### Pressure as a control on the lattice parameter a of WSnO5 (I4mm)

The aim here is to find the pressure at which WSnO5 (I4mm) attains a lattice parameter a of 5.2566 Å, to within 0.0010 Å. The lattice parameter a is computed with PBEsol in GPAW. No settings other than 0, 2, 4 and 8 GPa were considered in the runs.

A first calculation at 0 GPa gives a value of 5.2851 Å. The current value is too high, and the physics offers a clear guide here: pressure usually shortens the lattice parameters. Following this, the search turns to 2 GPa, where the value is 5.2743 Å. The last two runs, joined by a straight line, point to roughly 5.3 GPa. At 4 GPa, the closest setting available, the value is 5.2660 Å. From a linear estimate based on the last two runs, the target should lie near 6.3 GPa. A run at the nearest available setting, 8 GPa, gives 5.2562 Å. This meets the target of 5.2566 Å within the tolerance, which concludes the search after four runs.

All runs mentioned in this section appear in the table below, listed chronologically.

```
pressure (GPa)   a (Å)
0               5.2851
2               5.2743
4               5.2660
8               5.2562
```